Search among crystals that contain lead for a specified formation energy

Among 9 crystals that contain lead, the one with a formation energy of -0.516 eV/atom, within 0.070 eV/atom, was sought. The formation energy was calculated for one candidate at a time with PBE in Quantum ESPRESSO.

The candidates are listed below together with their volume per atom, as determined in earlier calculations.

| candidate | structure | volume per atom (Å³) |
|---|---|---|
| CaMoPb2O6 | Fm-3m | 14.527 |
| Li2PbSbN | P4/mmm | 18.286 |
| NbGaPb2O6 | P4/mmm | 12.994 |
| Pb7Se3S4 | R-3m | 28.259 |
| HfTi2Pb3O9 | P-3m1 | 13.263 |
| BaCdPbO4 | I4mm | 16.875 |
| TaAlPb2O6 | P4/mmm | 12.562 |
| LiPb2IO6 | Fm-3m | 13.222 |
| Hf2Pb2P3Cl3 | P-6m2 | 23.003 |

Among crystals that contain lead, a larger volume per atom has been found in earlier results to go mostly with a higher formation energy, and the choice of candidates was guided accordingly.

A value of -2.369 eV/atom was obtained for the first candidate, HfTi2Pb3O9. As the value fell short of the target, Hf2Pb2P3Cl3, whose volume per atom is larger at 23.003 Å³, was calculated next and gave -0.602 eV/atom. A crystal with a larger volume per atom was needed after this low value, and Pb7Se3S4, at 28.259 Å³, was calculated, giving -0.560 eV/atom. The result matches the target of -0.516 eV/atom, and the search among the crystals was ended.